### Sc (hcp): mean nearest-neighbour distance as controlled by pressure

The aim is to find the pressure at which Sc (hcp) has a mean nearest-neighbour distance of 3.170 Å (tolerance 0.005 Å). Calculations were run with PBEsol in VASP. The available settings are limited to 0, 1.5, 3 and 6 GPa.

At 6 GPa, the starting point, the result is 3.070 Å. The current value is too low, and pressure usually brings the atoms closer together. The search therefore continued with 3 GPa, which produced 3.116 Å. A straight line through the last two runs reaches the target at about -0.5 GPa. The nearest available setting is 0 GPa, which gives 3.168 Å. This meets the target within the tolerance, and the search finished after three runs.